### Finding a crystal with a chosen elastic constant C12 among crystals that contain indium

The question here is which of 10 crystals that contain indium has an elastic constant C12 of 120 GPa, within 3 GPa. We calculate the elastic constant C12 for one candidate at a time, using r2SCAN in the unnamed code. The candidates and their mean nearest-neighbour distance, as known from earlier calculations, are these:

| candidate | structure | mean nearest-neighbour distance (Å) |
|---|---|---|
| ScAlGaInO6 | R3 | 1.96 |
| GaIn2P3 | P3m1 | 2.46 |
| LiInCo4Se8 | F-43m | 2.42 |
| InRuSn4 | I4/mcm | 2.89 |
| In2S3 | R-3c | 2.57 |
| GaIn2SbAs2 | P3m1 | 2.61 |
| ZnIn2 | fluorite | 2.83 |
| MgGaInS4 | R3m | 2.44 |
| LiIn2Rh | Heusler | 2.80 |
| Y3Sc2InN6 | P3m1 | 2.34 |

In crystals that contain indium, as earlier results show, the elastic constant C12 mostly decreases as the mean nearest-neighbour distance becomes larger. This served as our guide in the search.

1. The first candidate is GaIn2SbAs2, and its elastic constant C12 comes out as 36 GPa.
2. Too low, so we move to a smaller mean nearest-neighbour distance. The candidate ScAlGaInO6 has 1.96 Å and gives 168 GPa.
3. The result is above the target. We therefore pick Y3Sc2InN6, whose mean nearest-neighbour distance is larger at 2.34 Å, and obtain 105 GPa.

After three runs, the search ends without a match. The results so far and the rule that guided the search both point to a wanted crystal with a mean nearest-neighbour distance between 1.96 Å and 2.34 Å, but none of the candidates not yet tried falls in that range. The closest result was that of Y3Sc2InN6, at 105 GPa.